**Tuning the in-plane stress of Cd4TeSe2S (P3m1) by biaxial strain in the (0001) plane**

At which biaxial strain in the (0001) plane does the in-plane stress of Cd4TeSe2S (P3m1) come to 0.59 GPa, within 0.10 GPa? Calculations with PET-OMat-S in UPET are used to answer this. Results can be obtained for -1.5, -0.75, +0.75 and +1.5 %, and for no setting in between or beyond.

The first run, at -1.5 %, gives -1.16 GPa.

So far the result is too low. It is known that more stretching needs more tensile stress. This points to +0.75 % as the next setting, and it gives 0.56 GPa. The value falls inside the tolerance, which ends the search.